From 10 crystals of space group P4mm, find one with an effective electron mass of 0.32 mₑ, to within 0.01 mₑ. Candidates are calculated singly with PBE in VASP.

The band gap of each candidate is known from earlier calculations:

| candidate | band gap (eV) |
|---|---|
| Sr2ZrSnO6 | 2.400 |
| CsTlBrF | 2.782 |
| BaCaSn2O6 | 0.651 |
| Sc3Al2InN6 | 0.450 |
| WTeO6 | 0.253 |
| Sr2H2BrCl | 4.070 |
| YSc2InN4 | 0.431 |
| Sr2ZrHfO6 | 3.443 |
| BaHfSO2 | 2.818 |
| Li2Be2GeS | 0.469 |

Guide for the choice: in earlier results for crystals of space group P4mm, the effective electron mass is mostly larger where the band gap is larger.

The search begins with CsTlBrF, which gives 0.46 mₑ.

Since the value is too high, the search moves to a smaller band gap. The choice is Sr2ZrSnO6 (2.400 eV), which gives 0.31 mₑ.

Since this result meets the target within the tolerance, this crystal is the answer.